**Search among crystals of space group Cm for a target band gap**

The aim is to find, among 10 crystals of space group Cm, one with a band gap of 4.032 eV, within 0.080 eV. Candidates are calculated one at a time with PBE+D3 in CP2K. The crystal structures had been relaxed with PBEsol before these calculations.

Known values of mean atomic mass for all candidates are as follows.

| candidate | mean atomic mass (u) |
|---|---|
| AlGaB2N4 | 22 |
| Ga3AlN4 | 37 |
| BaSrCd4Si4 | 79 |
| Mg2ZnCdO4 | 36 |
| ZnCd2TeSe2 | 96 |
| MgZnO2 | 30 |
| Al2GaInSb4 | 91 |
| Zn3CdO4 | 47 |
| AlGaSe3 | 67 |
| AlIn5P6 | 66 |

Earlier results for crystals of space group Cm show that those with a higher mean atomic mass mostly have a smaller band gap, and this guides the choice.

ZnCd2TeSe2 is the first candidate. Its band gap is 0.649 eV.

Since the result is too low, AlGaB2N4 is chosen for its lower mean atomic mass (22 u). It gives 3.982 eV.

Here the result falls within the tolerance, identifying this crystal as the one looked for.